# Strain along [1-100] under uniaxial stress required for a given mean nearest-neighbour distance of Si3C (R3m)

Calculations with PBE in VASP 6.6.1 determine which strain along [1-100] under uniaxial stress brings the mean nearest-neighbour distance of Si3C (R3m) to 2.018 Å, within 0.001 Å. The available settings are restricted to -4.5, -3, -1.5 and 0 %.

The search starts at -1.5 %, which gives 2.024 Å. The current value is too high. Since stretching a crystal usually moves its atoms apart, the next run moves to -3 %, which gives 2.018 Å. The result matches 2.018 Å within the tolerance. The search ends here.